The aim is to find, among 8 crystals that contain magnesium, one with an effective hole mass of 1.42 mₑ within 0.06 mₑ. Candidates are calculated one by one using PBEsol in Quantum ESPRESSO 7.5.

The candidates and their band gap, as found in earlier calculations, are as follows.

| candidate | band gap (eV) |
|---|---|
| Mg5Te4Se (R3m) | 1.93 |
| Mg3Zn2CdTe6 (Cm) | 1.32 |
| Mg4TeSe3 (P3m1) | 1.59 |
| Mg2ZnO3 (C2/m) | 2.74 |
| MgCd4Te5 (I-4m2) | 0.92 |
| MgZn2Be2O5 (Cm) | 2.30 |
| Mg3PbSe4 (P-43m) | 1.34 |
| MgTaNbO6 (P-42_1m) | 2.45 |

The search draws on a trend seen in earlier results for crystals that contain magnesium, where a larger band gap mostly comes with a larger effective hole mass. The search starts with Mg3PbSe4. Its effective hole mass comes out at 0.70 mₑ. The last result is short of the target, so the search moves to Mg5Te4Se, which has a larger band gap (1.93 eV). It returns 0.46 mₑ. Unexpectedly, Mg5Te4Se moves the result away from the target, indicating that more than the band gap is at work. Further candidates are therefore calculated. As the value falls short of the target, a crystal with a larger band gap is chosen next. This is Mg2ZnO3, at 2.74 eV, and the result is 1.42 mₑ. At 1.42 mₑ, the value for Mg2ZnO3 is within tolerance, completing the search after three runs.